Which of 10 crystals of space group C222_1 has a band gap of 6.360 eV, within 0.100 eV? We calculate the band gap for one candidate at a time with PBEsol in GPAW.

Previous calculations provide the mean nearest-neighbour distance of each candidate. The table lists them.

```
candidate  mean nearest-neighbour distance (Å)
CsLaSi4                                  2.675
Al3AsP2                                  2.387
SiCO4                                    1.427
K4ZnAs2                                  2.911
RbLaSi4                                  2.658
AlIn2As3                                 2.520
Na2ZnPbO4                                2.048
TiO2                                     1.808
Na2ZnSiO4                                1.846
In3As2P                                  2.577
```

Among crystals of space group C222_1, a larger mean nearest-neighbour distance has mostly gone with a smaller band gap in earlier results. The search uses this to choose candidates.

Starting with K4ZnAs2, we get 0.871 eV. This is too low, so the next candidate has a smaller mean nearest-neighbour distance: TiO2, with 1.808 Å. It gives 3.322 eV. We need a higher value and therefore a smaller mean nearest-neighbour distance. The next candidate, SiCO4 (1.427 Å), yields 6.398 eV. This crystal meets the target of 6.360 eV, and the search stops here.